Task: among 12 crystals of space group Cm, locate one whose mean nearest-neighbour distance lies within 0.02 Å of 2.44 Å. Each candidate gets its own optB88-vdW calculation in SIESTA. We already have the mean atomic mass of each candidate, listed here:

| candidate | mean atomic mass (u) |
|---|---|
| CoNiCu2 | 61 |
| LaScNb2O8 | 41 |
| AlIn3N4 | 53 |
| Al4PN3 | 23 |
| Y3AlN4 | 44 |
| ZnCd3S4 | 66 |
| Al4SbN3 | 34 |
| Ga3AlN4 | 37 |
| Al4AsN3 | 28 |
| MgZnO2 | 30 |
| In2TeSe | 109 |
| TaNb2W3C5 | 89 |

Within crystals of space group Cm, earlier results show that a higher mean atomic mass mostly means a larger mean nearest-neighbour distance. The search relies on this rule for these crystals only. The calculation for Al4AsN3, our first pick, gives 1.99 Å. The result lies below the target. Next is ZnCd3S4, whose mean atomic mass is higher (66 u), and it yields 2.47 Å. We fit a straight line to the last two results and find a mean atomic mass of about 64 u. Among the rest, CoNiCu2 (61 u) is nearest. It gives 2.44 Å. That settles it. This crystal is the one sought, found after three runs.